We searched for the biaxial strain in the plane normal to [001] that brings the width of the top valence band of Se (P3_121) to 1.30 eV within 0.05 eV, calculating each setting with r2SCAN in the unnamed plane-wave code. Calculations are available only at -3.27, -2.46, 0 and +3.29 %, so the answer is limited to these settings.

The search began at 0 %, where the value is 1.39 eV. This is too high, and since one run does not show which way to go, we made a second run at -3.27 %, which gives 1.66 eV. Moving the wrong way, the result called for a run on the other side, at +3.29 %, which yields 1.14 eV. The neighbouring settings 0 % and +3.29 % bracket the target of 1.30 eV, but both results fall outside the tolerance, and the search stops without a match. The nearest result is 1.39 eV at 0 %. Joining the two results by a straight line gives about +1.18 % for the target.